## Target ionisation energy among films with (100) faces

Target: an ionisation energy of 3.39 eV, within 0.09 eV, among 9 films with (100) faces. Each candidate is calculated in turn with PBEsol in SIESTA. All structures had been relaxed with HSE06 before these calculations. Each candidate's band gap, as obtained in earlier calculations, is given in the table.

```json
[
  {"candidate": "CdAg2SiTe4(100)", "crystal structure": "I-42m", "film": "12.5 Å", "band gap (eV)": 1.001},
  {"candidate": "Zn3Hg2Se5(100)", "crystal structure": "Imm2", "film": "6.2 Å", "band gap (eV)": 1.586},
  {"candidate": "Sr2MgSb2(100)", "crystal structure": "Cmc2_1", "film": "4.7 Å", "band gap (eV)": 0.752},
  {"candidate": "InAg2BS4(100)", "crystal structure": "I-4", "film": "5.5 Å", "band gap (eV)": 1.254},
  {"candidate": "GaAg2BS4(100)", "crystal structure": "I-4", "film": "11.0 Å", "band gap (eV)": 1.164},
  {"candidate": "MgSn2Pb2Se5(100)", "crystal structure": "Imm2", "film": "8.3 Å", "band gap (eV)": 1.060},
  {"candidate": "BaY2NiO5(100)", "crystal structure": "Immm", "film": "7.5 Å", "band gap (eV)": 0.450},
  {"candidate": "Ag2SiSe3(100)", "crystal structure": "Cmc2_1", "film": "12.0 Å", "band gap (eV)": 1.240},
  {"candidate": "LaZnPO(100)", "crystal structure": "P4/nmm", "film": "12.0 Å", "band gap (eV)": 1.168}
]
```

Earlier results for films with (100) faces show that those with a larger band gap mostly have a higher ionisation energy, which guides the choice. MgSn2Pb2Se5(100) comes first and gives 4.40 eV. This is too high, so a crystal with a smaller band gap is next: Sr2MgSb2(100), at 0.752 eV. It gives 3.39 eV. This crystal satisfies the target within tolerance and is the one sought.